Control of strain normal to the plane in Ag2Au3Pd4Sn3 (P-3m1) by biaxial strain in the (11-20) plane

We determine, with PET-OMat-S calculations in UPET, the biaxial strain in the (11-20) plane that brings the strain normal to the plane of Ag2Au3Pd4Sn3 (P-3m1) to 1.2 % within 0.3 %. The available settings are limited to -2.4, -1.2, +1.2 and +2.4 %.

The first run, at -2.4 %, gives 2.9 %.

So far the value is too high. The next setting, -1.2 %, is chosen on the side indicated by the fact that a crystal that is stretched in a plane usually gets thinner across it, and it gives 1.4 %. The target value 1.2 % is reached within the tolerance, which ends the search.